# Screening crystals that contain nickel for a chosen longitudinal speed of sound

I looked for a crystal among 12 crystals that contain nickel whose longitudinal speed of sound is 6.521 km/s to within 0.100 km/s, computing one at a time with PET-OMat-S in UPET 0.3.1.

Each candidate's mean nearest-neighbour distance, from earlier calculations:

```
candidate    structure  mean nearest-neighbour distance (Å)
Al3NiCuRu         P3m1                               2.5321
Mg2Ni           I4/mcm                               2.6479
TiNiGePb        Pmn2_1                               2.6260
Ni3Pt5Si3Ge         Pm                               2.3719
In4NiCu         P4/mmm                               2.7097
NiRuSi4         P4/mmm                               2.3832
Co2Ni3Cu3        P-4m2                               2.4932
Al9CoNi5            R3                               2.4334
LaNiCu4           Cmmm                               2.5750
In3NiAg           P3m1                               2.7360
CoNi4Si10         C2/m                               2.3273
NiTe         NiAs type                               2.6565
```

Among crystals that contain nickel, those with a larger mean nearest-neighbour distance have mostly had a lower longitudinal speed of sound in earlier results. That guides which candidate to try.

I started with LaNiCu4. Its longitudinal speed of sound comes out as 4.358 km/s. Too low. A smaller mean nearest-neighbour distance should help, so the next candidate is CoNi4Si10, with a mean nearest-neighbour distance of 2.3273 Å. It gives 6.496 km/s. So this one matches 6.521 km/s, and the search ends here.